The task is to find, among 15 crystals that contain nitrogen, one whose mean nearest-neighbour distance is 2.0765 Å within 0.0200 Å. The mean nearest-neighbour distance comes from PBEsol calculations in Quantum ESPRESSO 7.5, run for one candidate at a time.

For each candidate the mean atomic mass is already available, as listed here.

| candidate | mean atomic mass (u) |
|---|---|
| Al2Ga2SbN3 (Pm) | 45 |
| WMo2N3 (P-6m2) | 70 |
| YAlN2 (I4_1/amd) | 36 |
| Zr4CN (Cmmm) | 65 |
| NbV2CN2 (Pm) | 39 |
| AlB4N5 (R3m) | 14 |
| ZnBe2N2 (P-3m1) | 22 |
| B2PN (P-3m1) | 17 |
| Zr2SN (R-3m) | 57 |
| ScAl4BN6 (P3m1) | 21 |
| AlGaAsN (R3m) | 46 |
| LaZrNO2 (I2_12_12_1) | 55 |
| In5As3N2 (C2) | 83 |
| ZrHf3C2N2 (Pm) | 85 |
| ZrNb7N8 (P2/m) | 53 |

The choice follows a trend seen in earlier results for crystals that contain nitrogen: those with a higher mean atomic mass mostly have a larger mean nearest-neighbour distance as well.

The search begins with Zr2SN, which gives 2.3639 Å.

Too high. The next candidate is ZnBe2N2, whose mean atomic mass is lower at 22 u, and it gives 1.8448 Å.

From the last two results, the linear estimate is a mean atomic mass of about 38 u. Among those left, NbV2CN2 is nearest with 39 u. It gives 1.9555 Å.

A straight line through the last two results puts the target at a mean atomic mass of about 58 u. Of the remaining candidates, LaZrNO2 comes closest with 55 u, and it gives 2.1764 Å.

A linear estimate from the last two points places the target near a mean atomic mass of 48 u. The nearest candidate left is AlGaAsN (46 u), which gives 2.0866 Å.

The value is acceptably close to 2.0765 Å, which makes this crystal the answer.